### Finding the biaxial strain in its plane that gives NbSnSe4 (single layer) the density of states near the Fermi level we want

To find the biaxial strain in its plane at which the density of states near the Fermi level of NbSnSe4 (single layer) comes to 0.512 states/eV per atom (within 0.005 states/eV per atom), I did a series of PBEsol calculations with GPAW 26.7.0. Only 0, +1, +2 and +3 % are available as settings for these runs.

First I tried 0 % and got 0.418 states/eV per atom. After the first result came back too low at an end of the range, the search could only go one way. +1 % was next in line and returned 0.450 states/eV per atom. The last two runs, joined by a straight line, point to roughly +2.9 %. I used +3 %, the closest available, and it gave 0.509 states/eV per atom. Since that falls inside the tolerance, no further runs were needed. In total it took three runs.